# Screening crystals that contain tellurium by shear modulus

Goal: find which of 12 crystals that contain tellurium has a shear modulus of 25.56 GPa, within 0.60 GPa. We calculate the shear modulus one candidate at a time with Stillinger-Weber in LAMMPS. Each candidate's mean nearest-neighbour distance is known from previous calculations and listed below.

```
candidate      structure  mean nearest-neighbour distance (Å)
Hg5Te3Se2            R3m                                 2.70
ZnCdHg4Te3Se3         Cm                                 2.64
Cd2HgTeSeS            C2                                 2.62
Zn4TeSe3           P-43m                                 2.49
Cd3HgTe3S           Pmm2                                 2.67
Zn4TeSe2S           Aem2                                 2.44
Zn5Hg2Te6Se         Imm2                                 2.62
Zn3Cd3Te5S          P3m1                                 2.63
ZnCd3Te2Se2         Amm2                                 2.61
Zn4Te2SeS             C2                                 2.47
ZnCd7Te8            P3m1                                 2.77
Zn4TeSeS2           Amm2                                 2.42
```

Earlier work on crystals that contain tellurium suggests a rule of thumb: where the mean nearest-neighbour distance is larger, the shear modulus is mostly lower. We follow it here.

We started with ZnCdHg4Te3Se3. Its shear modulus comes out at 19.08 GPa.

That falls short. Trying a smaller mean nearest-neighbour distance with Zn4Te2SeS (2.47 Å) gives 32.87 GPa.

Too high, so we chose ZnCd3Te2Se2, with a larger mean nearest-neighbour distance of 2.61 Å. It gives 25.24 GPa.

So this crystal is the one the search was after. Done after three runs.